The target is a transverse speed of sound of 2.733 km/s ± 0.090 km/s. Among 11 crystals of space group R-3, candidates are calculated one by one using SevenNet-0 (SevenNet). For each candidate, the volume per atom is available from earlier calculations and is given in the table below.

| candidate | volume per atom (Å³) |
|---|---|
| Na8HfO6 | 13.137 |
| TaSn2BiO6 | 15.304 |
| InFeO3 | 11.936 |
| TaPb2BiO6 | 15.643 |
| In2O3 | 14.073 |
| WMo6 | 15.962 |
| La2TiPbO6 | 15.388 |
| SiSnPb2O6 | 12.023 |
| RbAuC2N2 | 27.591 |
| La2HfPbO6 | 16.499 |
| CaSnO3 | 13.858 |

For crystals of space group R-3, a lower transverse speed of sound is mostly found together with a larger volume per atom, according to earlier results. Candidates are chosen accordingly. The first candidate, La2TiPbO6, gives a transverse speed of sound of 2.309 km/s. The value falls short of the target. Na8HfO6, whose volume per atom is smaller at 13.137 Å³, is calculated next. It gives 2.657 km/s. With this result, the crystal matching the target of 2.733 km/s is found.